### Finding the share of Cu replaced by Ag at which Cu2O (Pn-3m) reaches a target Debye temperature

At which share of Cu replaced by Ag does the Debye temperature of Cu2O (Pn-3m) reach 92.38 K, within 4.00 K? We answer this with MACE-MPA-0 calculations in MACE 0.3.16. The choice is limited to 0, 25, 50 and 100 %. A run at a setting in between is not possible.

Our first calculation is at 25 %. It yields 125.54 K. Too high. With only one point, the direction is unclear. A run at 100 % gives 91.74 K. It is within the tolerance. So two runs were enough to reach the target.